Looking among 10 crystals of four elements for a density of states near the Fermi level of 0.187 states/eV per atom within 0.010 states/eV per atom. Density of states near the Fermi level is calculated for one candidate at a time, with PBE in ABINIT. All structures had been relaxed with PBE+D3(BJ) before these calculations. The candidates, with mean atomic mass as already known:

```
candidate   structure  mean atomic mass (u)
AlAgNCl           R3m                  46.1
AlB3P2N2         P3m1                  18.7
TaPtTe2Se2       P2/m                 131.5
VPtTe2Se2        P2/m                 109.9
ScNbPS2           R3m                  46.6
TaWSe2S2        P-6m2                  97.8
AlAuNCl           R3m                  68.4
GaB3P2N2         P3m1                  24.0
InAgCl2F2        P4mm                  55.3
AlAgSeO          Pmm2                  57.5
```

For crystals of four elements, earlier results link a higher mean atomic mass mostly to a higher density of states near the Fermi level, which guides the next choice. Run 1 is ScNbPS2, with density of states near the Fermi level at 0.452 states/eV per atom. This is too high, so a crystal with a lower mean atomic mass is taken next: AlB3P2N2, whose mean atomic mass is 18.7 u. It gives 0.163 states/eV per atom. Linear estimate from the last two results: mean atomic mass about 21.0 u. Closest remaining is GaB3P2N2, at 24.0 u, giving 0.181 states/eV per atom. That meets the target. The search ends with this crystal after three runs.